The question here is at which shear strain between [001] and [110] the mean nearest-neighbour distance of GaAs (zinc blende) reaches 2.435 Å, within 0.002 Å. We answer it with AM05 calculations in SIESTA. For this question the available settings are 0, +2.25, +4.5 and +6.75 %. Intermediate values cannot be run.

A first run at 0 % yields 2.468 Å. Because the first run already sat at the end of the range and came out too high, every remaining setting lies on one side of it. We therefore continued with +2.25 % and obtained 2.457 Å.

The last two points, joined by a straight line, suggest about +6.7 %. We take the nearest available setting, +6.75 %, which gives 2.435 Å. This meets the target of 2.435 Å within the tolerance, so no further runs are needed.

Below, the same runs are set out in a single table, in the order in which they were carried out.

| strain (%) | mean nearest-neighbour distance (Å) |
|---|---|
| 0 | 2.468 |
| 2.25 | 2.457 |
| 6.75 | 2.435 |